# Setting strain along [1-100] under uniaxial stress to obtain a target mean nearest-neighbour distance for BaSi2 (CdI2 type)

At which strain along [1-100] under uniaxial stress would the mean nearest-neighbour distance of BaSi2 (CdI2 type) come to 2.7181 Å, within 0.0020 Å? This was determined by r2SCAN calculations in GPAW 26.7.0. Runs were possible only at the following settings: -3, -2, -1 and 0 %.

At −3 %, the first run gave 2.7082 Å. The run left the value too low. As stretching a crystal usually moves its atoms apart, the setting was moved to −1 %, and the result was 2.7278 Å. The last two runs, joined by a straight line, pointed to about −2.0 %. At −2 %, the closest available setting, the result was 2.7177 Å. The tolerance was met at this point, and the search ended.